The Fermi velocity of Pd (fcc) is to reach 3.015 ×10⁵ m/s, within 0.007 ×10⁵ m/s, by a suitable choice of pressure. Calculations with r2SCAN in VASP find it. Only the settings 0, 2.5, 5 and 7.5 GPa can be used for runs.

We begin at 0 GPa and obtain 2.919 ×10⁵ m/s.

Too low already at the end setting: this leaves only the settings on one side. Trying 2.5 GPa next gives 2.967 ×10⁵ m/s.

The last two runs, joined by a straight line, meet the target at about 5.0 GPa. At 5 GPa, the nearest setting, the result is 3.013 ×10⁵ m/s.

The result meets the target 3.015 ×10⁵ m/s within the tolerance, so no further run is needed.